The minimum direct gap of InP (zinc blende) should come to 1.26 eV, within 0.04 eV. The question is which thickness of a film with (110) faces achieves this. Runs with PBEsol in GPAW 26.7.0 are used to find out. Settings are fixed in advance. They are 4.2, 8.4, 12.5 and 16.7 Å, and runs are possible at these only.

The opening run uses 16.7 Å. It yields 0.97 eV.
The first run used the setting at one end of the range. Its value was too low. Only settings on one side remain. The next run uses 12.5 Å. It gives 1.08 eV.
Right direction, too small a step. The search continues at 8.4 Å. It gives 1.28 eV.
The result meets the target of 1.26 eV within the tolerance. The search stops after three runs.